We want to find the pressure that brings the density of TaAsO4 (Cmmm) to 7.555 g/cm³, within 0.010 g/cm³. The density is calculated with PBEsol, using VASP 6.6.1. The available settings are limited to 0, 1.5, 3 and 4.5 GPa, and no runs are possible between or beyond them.

At 0 GPa, the first calculation gives 7.364 g/cm³. With the result too low, the choice of the next setting follows from the fact that pressure raises the density. Running 1.5 GPa gives 7.430 g/cm³.

The straight line through the last two points crosses the target at about 4.3 GPa. Running at 4.5 GPa, the closest available setting, gives 7.555 g/cm³. This meets the tolerance, and no further runs are needed.